Here the target is a formation energy of -0.4855 eV/atom for MoTeS (single layer), within 0.0030 eV/atom, and the quantity we vary is the share of S replaced by Se. Calculations are done with MACE-MPA-0 in MACE 0.3.16. Keep in mind that calculations are available only at 0, 33.3, 66.7 and 100 %, so the answer has to be one of these settings.

We start at 66.7 % and obtain -0.5039 eV/atom. Since the result lies below the target and a single run shows no trend, we add a run at 33.3 %. It gives -0.5255 eV/atom. A linear estimate from the last two points puts the target near 95 %. We take the closest setting, 100 %, and obtain -0.4876 eV/atom. That is close enough to the target of -0.4855 eV/atom, and the search ends after three runs.